**Finding a crystal with a wanted maximum zone-centre phonon frequency without LO shift among crystals of space group R-3m**

The question is which of 13 crystals of space group R-3m has a maximum zone-centre phonon frequency without LO shift of 465 cm⁻¹, within 20 cm⁻¹. We calculate the maximum zone-centre phonon frequency without LO shift with MACE-MPA-0 in MACE, one candidate at a time. Previous calculations supply the mean nearest-neighbour distance of each candidate. They are summarised in the following table.

```
candidate   mean nearest-neighbour distance (Å)
In4CoAu                                  2.6801
Sc4AlN5                                  2.2065
Fe3Ni4Pt                                 2.5743
Li4AlAgPt2                               2.5648
Al6As2C3                                 2.1099
Zn2Al3GaO8                               1.9475
ScNbC2                                   2.2677
In2TeS                                   2.9582
Hf3Ta5C8                                 2.2515
Cd7Se5S2                                 2.8272
Cu3Pd3Sn2                                2.6815
NaInS2                                   2.7289
Cu4Pt                                    2.5673
```

For crystals of space group R-3m, previous results suggest that the mean nearest-neighbour distance and the maximum zone-centre phonon frequency without LO shift tend to move in opposite directions: a larger mean nearest-neighbour distance mostly means a lower maximum zone-centre phonon frequency without LO shift. The search makes use of this.

A first run for Cu3Pd3Sn2 yields 174 cm⁻¹.

That is too low, so the next candidate should have a smaller mean nearest-neighbour distance. We chose ScNbC2, whose mean nearest-neighbour distance is 2.2677 Å, and it gives 642 cm⁻¹.

Too high. We therefore moved to a larger mean nearest-neighbour distance and took Li4AlAgPt2, with 2.5648 Å. It yields 458 cm⁻¹.

With this value inside the tolerance, the search is complete and this crystal is the answer.